Using VASP 6.6.1 with PBE, I determine which of 13 crystals that contain oxygen has a band gap of 1.8 eV, to within 0.1 eV, by calculating one candidate after another. Known values of the formation energy, from earlier calculations, for each candidate:

```
candidate	formation energy (eV/atom)
ZrSO (P4/nmm)	-2.491
VAlCu4O6 (F222)	-1.243
Mg3CdO4 (P2/m)	-2.219
W2TeO9 (Cm)	-1.690
TaWO4 (Cmmm)	-2.188
Na2NbSbO6 (R3)	-2.060
CoRuO3 (R3c)	-0.850
ZrHf2SnO8 (R3m)	-2.930
AgHgO (P4/mmm)	0.067
Si3GeSn4O16 (Pmm2)	-1.892
Li2MgTa2O7 (I4/mmm)	-2.552
Mg3TeO2 (P-3m1)	-1.628
SnPbSO2 (Amm2)	-0.874
```

I guide the choice by a trend seen in earlier results for crystals that contain oxygen: those with a higher formation energy mostly have a smaller band gap. For the first candidate, TaWO4, the result is 0.0 eV. Since the result falls short of the target, I choose ZrHf2SnO8, with a lower formation energy of -2.930 eV/atom. It yields 2.6 eV. I estimate with a straight line through the last two results that the target lies at a formation energy of about -2.702 eV/atom. The nearest remaining candidate, Li2MgTa2O7 (-2.552 eV/atom), gives 2.2 eV. The linear estimate points to a formation energy of about -2.174 eV/atom. I take Mg3CdO4, whose formation energy of -2.219 eV/atom is nearest among the remaining ones, and get 1.8 eV. The result is close enough to 1.8 eV, so this crystal is my answer.